## Screening of crystals that contain tellurium by formation energy

Target: formation energy of -0.5383 eV/atom, within 0.0100 eV/atom, among 9 crystals that contain tellurium. Method PET-OMAD-S, program UPET, one candidate per run. For every candidate the mean atomic mass is known beforehand. It is given below.

| candidate | mean atomic mass (u) |
|---|---|
| CdPb3Te2SeS (P1) | 137.53 |
| TaCu3Te4 (P-43m) | 110.25 |
| Zn2Cd2TeSe3 (Pm) | 90.01 |
| MgCd3Te4 (Cm) | 108.99 |
| AgAuHgSiTe4 (I-4) | 130.49 |
| MgCdTe2 (Pmc2_1) | 97.98 |
| ZnHg3Te2SeS (Cm) | 129.17 |
| Zn6Te5Se (P-4m2) | 92.44 |
| ZnSn2Pb3Te6 (C2/m) | 140.83 |

For crystals that contain tellurium, a higher mean atomic mass has mostly been found together with a higher formation energy in earlier results. The next candidate was selected on this basis.

Starting with AgAuHgSiTe4, a formation energy of -0.0210 eV/atom is obtained. Since the result is too high, Zn2Cd2TeSe3 follows, its mean atomic mass being lower at 90.01 u. It gives -0.5415 eV/atom. This crystal is the one sought, and the search ends here.